We wanted to find the pressure at which YTaO4 (P-4m2) had a lattice parameter a of 3.513 Å, give or take 0.002 Å. For that we ran PBEsol in VASP. Only the settings 0, 2.5, 5, 7.5 and 10 GPa are admissible for the calculations.

The first run, at 0 GPa, gave 3.556 Å.

At this point the value was too high. We knew that pressure usually shortens the lattice parameters, so we moved to 5 GPa, which gave 3.533 Å.

The linear estimate from the last two runs put the target at about 9.3 GPa, so we went to 10 GPa, the nearest available setting. That gave 3.513 Å.

So we had hit the target within the tolerance and stopped.